Calculations with PBEsol (Quantum ESPRESSO 7.5) are used to find the biaxial strain in the (100) plane that brings the longitudinal speed of sound of B2SbAs (P-4m2) to 6.366 km/s, within 0.020 km/s. Calculations are available only at the following settings: 0, +1, +2 and +3 %.

The first setting, 0 %, yields 6.668 km/s. An extreme setting was tried first. Its result was too high, which leaves only the settings on one side of it. Of these, +2 % is run next and gives 6.467 km/s.

From a straight line through the last two runs, the target lies at about +3.0 %. The run at +3 %, the closest available setting, gives 6.356 km/s. With this result inside the tolerance, the search concludes after three runs.